Calculations with PET-OMAD-S in UPET determine the share of Zn replaced by Hg at which the volume per atom of ZnSe (zinc blende) comes to 23.6 Å³, within 0.3 Å³. The choice of setting is restricted to 0, 25, 50, 75 and 100 %.

The search begins at 100 %, giving 28.8 Å³.
With the first run at an extreme setting giving too high a value, the search can continue on one side only. It continues with 75 %, which gives 27.0 Å³.
A straight line through the last two runs reaches the target at about 28 %. The nearest available setting, 25 %, gives 23.8 Å³.
The target 23.6 Å³ is met within the tolerance, which ends the search after three runs.